Target: ionisation energy of 5.56 eV (tolerance 0.04 eV). Candidates: 15 films with (11-20) faces. Method: PBEsol+D3, SIESTA, one candidate per run. Structure relaxation was carried out with PBE prior to the calculations reported here.

Values of the band gap, known from earlier calculations, are:

| candidate | crystal structure | film | band gap (eV) |
|---|---|---|---|
| Zn3CdO4(11-20) | P3m1 | 6.7 Å | 1.24 |
| InAlN2(11-20) | P3m1 | 8.3 Å | 0.98 |
| Zn2CdO3(11-20) | P3m1 | 8.4 Å | 0.96 |
| MgZn4SeS4(11-20) | R3m | 3.9 Å | 3.41 |
| MgCd2SeS2(11-20) | P3m1 | 8.4 Å | 2.08 |
| AlIn2P3(11-20) | P3m1 | 4.1 Å | 2.01 |
| MgCd4Se5(11-20) | R3m | 8.7 Å | 1.66 |
| AlGa4Sb5(11-20) | R3m | 8.8 Å | 0.68 |
| ZnCdO2(11-20) | R3m | 5.1 Å | 1.17 |
| AlIn2As2P(11-20) | P3m1 | 6.3 Å | 0.55 |
| AlGaO3(11-20) | R3c | 4.9 Å | 1.88 |
| MgZn3Se2S2(11-20) | P3m1 | 8.0 Å | 2.56 |
| AlInAsP(11-20) | R3m | 4.1 Å | 1.97 |
| MgZnO2(11-20) | P3m1 | 9.9 Å | 2.07 |
| Cd3Hg2SeS4(11-20) | R3m | 8.5 Å | 1.35 |

The choice of the next candidate follows a trend seen in earlier results for films with (11-20) faces: a larger band gap mostly comes with a higher ionisation energy. Candidate 1: AlInAsP(11-20), result 5.50 eV. The value is too low. MgZnO2(11-20), whose band gap is larger at 2.07 eV, is calculated next and gives 5.55 eV. This is the crystal being searched for, and the search ends.